The aim is to find, among 14 crystals that contain zinc, one whose longitudinal speed of sound equals 4.04 km/s within 0.10 km/s. Candidates are calculated one at a time with r2SCAN, using GPAW.

The mean atomic mass of each candidate is already known and is listed below.

| candidate | structure | mean atomic mass (u) |
|---|---|---|
| YZn | CsCl type | 77.1 |
| ZnCdSe2 | R3m | 83.9 |
| ZnBeGaCuS4 | I-4 | 42.0 |
| ZnTe | zinc blende | 96.5 |
| ZnCdTeSe | Pmm2 | 96.1 |
| ZnHgSe2 | P3m1 | 106.0 |
| Sc2ZnPd | Heusler | 65.4 |
| Zn6Mo | Fm-3m | 69.7 |
| MgZnSe2 | P-6m2 | 61.9 |
| Zn3Al3As2PS3 | Cm | 46.2 |
| ZnAlPSe | R3m | 50.6 |
| LiZnP | half-Heusler | 34.4 |
| ZnTe | wurtzite | 96.5 |
| ZnCdSe2 | P-4m2 | 83.9 |

The choice of candidates follows a trend from earlier results for crystals that contain zinc: a higher mean atomic mass mostly comes with a lower longitudinal speed of sound.

We start with ZnTe (wurtzite), which gives 3.85 km/s.

To raise the result, we select ZnCdTeSe, with a lower mean atomic mass of 96.1 u. Its value is 3.71 km/s.

The result for ZnCdTeSe moved away from the target, against the rule of thumb, so the mean atomic mass is not the only factor. The search continues. To raise the result, we select ZnCdSe2 (R3m), with a lower mean atomic mass of 83.9 u. Its value is 3.94 km/s.

It is the crystal that was looked for, and the search ends here.